The question now is which of 12 crystals of space group P2/m that contain sulfur has a maximum zone-centre phonon frequency without LO shift of 169 cm⁻¹, to within 6 cm⁻¹. I calculate the maximum zone-centre phonon frequency without LO shift with rVV10 in the unnamed plane-wave code, one candidate at a time. Here is the bulk modulus of each candidate, as found in earlier calculations.

| candidate | bulk modulus (GPa) |
|---|---|
| HfPdS4 | 40.90 |
| Sb4Te4SeS | 35.68 |
| ZrPdS4 | 40.10 |
| Hf3TaSe6S2 | 38.05 |
| ZrSnS4 | 36.74 |
| TiPdS4 | 43.22 |
| HfPtS4 | 41.46 |
| PtSnS4 | 44.62 |
| Bi4Te4SeS | 34.35 |
| GeSeS | 38.49 |
| As4Te4SeS | 37.77 |
| MoSnS4 | 42.25 |

Within crystals of space group P2/m that contain sulfur, earlier results point to a trend: the bulk modulus and the maximum zone-centre phonon frequency without LO shift mostly increase together. I choose the next candidate with this in mind. The first candidate is ZrSnS4. It gives 310 cm⁻¹. Since the value lies above the target, I choose a crystal with a lower bulk modulus. This is Bi4Te4SeS (34.35 GPa), which gives 167 cm⁻¹. This is close enough to the target of 169 cm⁻¹, so I stop here with this crystal after two runs.